### Comparing crystals that contain carbon against a target longitudinal speed of sound

Among 11 crystals that contain carbon, we look for one with a longitudinal speed of sound of 5.2 km/s, within 0.2 km/s, calculating each candidate separately with HSE06 in the unnamed code. Below, the volume per atom of each candidate is given as found in earlier calculations.

| candidate | structure | volume per atom (Å³) |
|---|---|---|
| ZrTaC2 | R-3m | 11.845 |
| HfV3C4 | Pm-3m | 9.670 |
| Y2C | R-3m | 23.062 |
| HfTa3C4 | Pmmm | 11.319 |
| Ti6AlSnC2 | Fm-3m | 14.560 |
| Ti2VC3 | P-3m1 | 9.492 |
| CO2 | I-42d | 7.545 |
| ZrTiC2 | P-3m1 | 11.453 |
| VMoSi2C4 | P3m1 | 10.980 |
| In2Ni6C | Fm-3m | 11.820 |
| Nb2VC3 | P-3m1 | 10.269 |

Earlier results for crystals that contain carbon show that those with a larger volume per atom mostly have a lower longitudinal speed of sound. This guides the choice of candidates.

The search begins with Ti6AlSnC2. Its longitudinal speed of sound is 7.4 km/s. This is too high, so a crystal with a larger volume per atom is tried next: Y2C, whose volume per atom is 23.062 Å³. It gives 5.1 km/s. That matches the target of 5.2 km/s, so this is the crystal that was sought.